**Which pressure gives the wanted lattice parameter b for Ti2TaVSi4 (Pmm2)**

The lattice parameter b of Ti2TaVSi4 (Pmm2) should come to 7.5286 Å, within 0.0060 Å. I search over the pressure, with optB88-vdW in CP2K. My choice is limited to 0, 4, 8, 12 and 16 GPa.

At 8 GPa the result is 7.4571 Å. The value so far is too low. Since pressure usually shortens the lattice parameters, I moved to 4 GPa, which gave 7.4822 Å. A linear estimate gives about −3.4 GPa. I take 0 GPa, the nearest setting, and get 7.5318 Å. That is within the tolerance, so I stop here.